Which of 9 crystals that contain lead has a Young's modulus of 218 GPa (tolerance 6 GPa)? Candidates are evaluated sequentially with GFN1-xTB in tblite 0.8.0.

For each candidate, the mean nearest-neighbour distance is available from earlier calculations and is given in the table below.

| candidate | structure | mean nearest-neighbour distance (Å) |
|---|---|---|
| ZnPb4Se5 | I4/mmm | 2.9048 |
| Ge15Pb | P3m1 | 2.5210 |
| SiGe4Sn2Pb | Pm | 2.5523 |
| Si4PbC5 | I-4 | 1.9579 |
| Si5PbN8 | I-4 | 1.7901 |
| Ge9Pb | Imm2 | 2.5171 |
| Si4Ge6SnPb | P1 | 2.4811 |
| HfSi4PbN8 | P1 | 1.7941 |
| Si6GePb | P3m1 | 2.4589 |

Candidates are ordered using a trend found earlier for crystals that contain lead, in which a larger mean nearest-neighbour distance mostly goes with a lower Young's modulus.

1. The first candidate, HfSi4PbN8, gives a Young's modulus of 133 GPa.
2. The value falls short of the target. Si5PbN8, whose mean nearest-neighbour distance is smaller at 1.7901 Å, is calculated next. It gives 214 GPa.

This crystal meets the criterion. The search ends after two runs.